# Candidates among crystals of the Cu3Au type for a specified density

Question: which of 8 crystals of the Cu3Au type reaches a density of 12.81 g/cm³, within 0.30 g/cm³? I compute candidates one by one using revPBE+D3(BJ) in VASP 6.6.1. Known values of the mean atomic mass for the candidates:

| candidate | mean atomic mass (u) |
|---|---|
| In3As | 104.8 |
| Cu3Au | 96.9 |
| AlNi3 | 50.8 |
| ScGa3 | 63.5 |
| ScRu3 | 87.0 |
| ScAl3 | 31.5 |
| AlC3 | 15.8 |
| FeNi3 | 58.0 |

Earlier results for crystals of the Cu3Au type show that those with a higher mean atomic mass mostly have a higher density. I use this to guide the choice.

My first run is for AlC3. The density is 3.29 g/cm³.

Too low. I pick Cu3Au, with a higher mean atomic mass of 96.9 u, and get 12.80 g/cm³.

The result is close enough to 12.81 g/cm³. I take this crystal as the answer.